Search for a wanted minimum direct gap among crystals of three elements

Among 13 crystals of three elements, the task is to find one with a minimum direct gap of 2.84 eV, within 0.20 eV. The minimum direct gap is calculated with G0W0@PBE in VASP, one candidate at a time. Before these calculations, the structures were relaxed with PBEsol. The known mean atomic mass of all candidates is listed below.

```
candidate	mean atomic mass (u)
TiSiO4 (Cmmm)	23.3
YTaO4 (I4_1/a)	55.6
ScInO3 (P6_3/mmc)	41.6
HfGeO4 (Pmmn)	52.5
Zn3Te2Se (I-4m2)	88.4
Al2CS (P3m1)	24.5
LiBiF6 (R-3)	41.2
NaAgCl2 (R-3m)	50.4
Ga3As2P (I-4m2)	65.0
MgHfO3 (cubic perovskite)	50.2
Ga3InP4 (R3m)	56.0
Y2InN3 (P-3m1)	55.8
Al2GaN3 (Immm)	27.6
```

Since earlier results for crystals of three elements mostly pair a higher mean atomic mass with a smaller minimum direct gap, the mean atomic mass of each candidate serves as a guide to its minimum direct gap.

Starting with YTaO4, the calculated minimum direct gap is 6.38 eV. This is too high, so the next candidate has a higher mean atomic mass: Zn3Te2Se, whose mean atomic mass is 88.4 u. It gives 1.94 eV. Since the value is too low, the next choice is Ga3As2P, with a lower mean atomic mass of 65.0 u. The result is 1.75 eV. For Ga3As2P, the value moved away from the target rather than toward it. The mean atomic mass is therefore not all that counts, and the search goes on. Since the value is too low, the next choice is Y2InN3, with a lower mean atomic mass of 55.8 u. The result is 2.67 eV. The result lies within the tolerance, which makes this the crystal the search set out to find.